## Matching a band gap within crystals that contain zirconium

Among 14 crystals that contain zirconium, one with a band gap of 0.77 eV (tolerance 0.10 eV) is wanted. Candidates are calculated singly with LDA in SIESTA 5.4.2. The crystal structures were relaxed beforehand with PBE.

Known values of the mean atomic mass for the candidates:

```
candidate           mean atomic mass (u)
ZrSiGe2O6 (P4/mmm)                    36
ZrO2 (Pca2_1)                         41
ZrTe (Pnma)                          109
Zr2SiGeO8 (Pmmm)                      34
ZrTa2C3 (Immm)                        82
ZrCdSeC (P3m1)                        74
ZrHfN2 (P4/nmm)                       74
CaZrGa2Pb2 (Amm2)                    114
ZrSnSe2S2 (C2)                        72
ZrTaAl2 (P3m1)                        82
ZrGeO4 (Cmmm)                         38
Zr3HfS8 (R-3m)                        59
CaZrO3 (Pnma)                         36
SrCaZr2Nb4O16 (C2)                    39
```

Earlier results for crystals that contain zirconium show that those with a higher mean atomic mass mostly have a smaller band gap. This guides the choice of the next candidate. For ZrTaAl2, the first candidate, the calculated band gap is 0.00 eV. Below the target, so the search turns to a lower mean atomic mass. ZrSnSe2S2, at 72 u, yields 0.86 eV. With this result, the sought crystal is found and the search is complete.